We want to find the biaxial strain in the (0001) plane at which GaFe3Bi (R-3m) has a mean nearest-neighbour distance of 2.574 Å, to within 0.001 Å, using PBE in VASP. Only the settings -1.6, -0.8, 0, +0.8 and +1.6 % are available for runs, so the search is limited to these.

The first run, at -1.6 %, gives 2.569 Å.

Our current value is too low. Physics points the way here: stretching a crystal usually moves its atoms apart. Following that, we moved to 0 % and obtained 2.574 Å. This lies within the tolerance of the target, so the search ends here, after two runs.